Dependence of the density of ZrMoN2 (P-6m2) on biaxial strain in the (0001) plane

This search addresses the biaxial strain in the (0001) plane at which ZrMoN2 (P-6m2) attains a density of 8.04 g/cm³ (tolerance 0.01 g/cm³), using Quantum ESPRESSO at the PBEsol level. Calculations were restricted to 0, +0.5, +1 and +1.5 %.

A value of 8.22 g/cm³ results from the initial calculation at 0 %. Because stretching a crystal usually lowers its density and the current value was too high, +0.5 % was chosen for the next run, giving 8.16 g/cm³.

From a straight line through the two most recent results, the target is expected at about +1.50 %. At +1.5 %, the nearest available setting, 8.04 g/cm³ is obtained. The tolerance is therefore satisfied, and the search was completed after three runs.